A minimum direct gap of 1.917 eV, within 0.100 eV, is the target of this search among 16 crystals that contain aluminium. For each candidate, the minimum direct gap is obtained from a separate PBE calculation in GPAW. These calculations were performed on structures that had already been relaxed at the r2SCAN level.

Known values of the mean atomic mass for the candidates are collected in the table below.

| candidate | structure | mean atomic mass (u) |
|---|---|---|
| SrTiAl2O6 | P4/mmm | 29 |
| Zn3Al2S6 | R3 | 40 |
| AlGaBAs3 | P3m1 | 55 |
| YAlN2 | P4/nmm | 36 |
| ScAl2InO6 | R3 | 31 |
| Al4SbAs2P | I-4 | 51 |
| AlInAsP | P3m1 | 62 |
| AlInP2 | Pmn2_1 | 51 |
| Al2GaSb3 | Imm2 | 81 |
| Lu2ScAlO6 | I4/m | 52 |
| AlGa2AsP2 | P3m1 | 51 |
| AlP | zinc blende | 29 |
| ScAlIn2N4 | C2/m | 45 |
| Y3AlN4 | Cm | 44 |
| Al2SiO5 | C2/c | 20 |
| AlGaInAs3 | P3m1 | 73 |

Among crystals that contain aluminium, earlier results show that the minimum direct gap is mostly smaller where the mean atomic mass is higher. The candidates are chosen with this in mind.

1. The search starts with AlGa2AsP2, which gives 1.359 eV.
2. The last result falls short of the target. A candidate with a lower mean atomic mass is therefore calculated: ScAlIn2N4 (45 u), which yields 1.863 eV.

This crystal is therefore accepted as the one looked for, and the search is concluded.